# Which biaxial strain in the (001) plane gives Y2Sc2InN5 (I4/mmm) the volume per atom we want

The question here is at which biaxial strain in the (001) plane the volume per atom of Y2Sc2InN5 (I4/mmm) reaches 13.266 Å³, within 0.020 Å³. We answer it with PBE calculations in VASP. Runs can only be done at the following settings: -0.5, 0, +0.5 and +1 %.

Our first run is at -0.5 %, with a result of 13.142 Å³. Running +0.5 % next gives 13.325 Å³. The choice of side comes from the fact that stretching a crystal usually gives it more volume, and the value before it was too low. From a straight line through the last two points, the target should be at roughly +0.18 %. At 0 %, the nearest setting, we get 13.233 Å³. This search finishes without a setting inside the tolerance. The closest result is 13.233 Å³, from 0 %. The target of 13.266 Å³ falls between the results of the neighbouring settings 0 % and +0.5 %, and a straight-line estimate places it near +0.18 %.